Locating the share of As replaced by P at which AlAs (rock salt) reaches a set volume per atom

For AlAs (rock salt), which share of As replaced by P brings the volume per atom to 18.38 Å³, within 0.10 Å³? Each trial is a PBE calculation in GPAW. The available settings are 0, 25, 50, 75 and 100 %. There are no runs at any other setting.

The first calculation, at 50 %, yields 17.53 Å³.
Too low, and one run alone gives no direction. At 75 % the result is 16.94 Å³.
A straight line through the last two runs reaches the target at about 14 %. The nearest available setting is 25 %, which gives 18.13 Å³.
Right direction, too short a step. So we go on to 0 %, which gives 18.72 Å³.
The search ends without a match. The target of 18.38 Å³ falls between the results for 0 % and 25 %, which are neighbours, but both miss the tolerance. 25 % comes closest with 18.13 Å³. Interpolating linearly gives about 14 % for the target.